To see where the lattice parameter a of SrCaPI (Pmm2) comes to 4.576 Å within 0.010 Å, I varied the pressure and calculated each case with PBEsol in the unnamed plane-wave code. I can't choose the setting freely. The runs can be done at 0, 1.5, 3 and 4.5 GPa and at no other values.

My first run, at 0 GPa, gave 4.674 Å. The last result was too high, and since pressure usually shortens the lattice parameters, 3 GPa was the sensible next setting. That run gave 4.478 Å. The last two runs, joined by a straight line, point to about 1.5 GPa. I went with 1.5 GPa, the closest I could do, which gave 4.574 Å. That falls within the tolerance, so I did not need further runs. It took three runs in all.